The strain along [11-20] under uniaxial stress at which the volume per atom of GaN (wurtzite) attains 11.724 Å³, within 0.004 Å³, was located by means of vdW-DF-cx calculations in SIESTA 5.4.2. Runs are available at 0, +0.5, +1 and +1.5 % and at no other settings.

At 0 %, the initial run gave a value of 11.666 Å³.
The current result was too low, and given that stretching a crystal usually gives it more volume, the appropriate next setting was +0.5 %. This run returned 11.696 Å³.
A straight line through the last two points reaches the target at about +0.97 %. The nearest available setting is +1 %, which gave 11.725 Å³.
With this value inside the tolerance, the search was concluded.